Adjusting the pressure to obtain a target lattice parameter b for TiNi2RuSi8 (Cmmm)

The aim was to find the pressure at which the lattice parameter b of TiNi2RuSi8 (Cmmm) reached 12.7255 Å within 0.0100 Å. This was determined from PET-OMAD-S calculations in UPET. The grid of settings comprised 0, 4, 8, 12 and 16 GPa only.

Starting at 0 GPa, we obtained 12.9449 Å. Because pressure usually shortens the lattice parameters, and the result up to that point was too high, 4 GPa was chosen next. It gave 12.8675 Å. A linear estimate from the last two runs placed the target near 11.3 GPa, so the next run was made at 12 GPa, the closest available setting. It gave 12.7288 Å. This agreed with the target of 12.7255 Å within the tolerance, and no more runs were needed after three runs.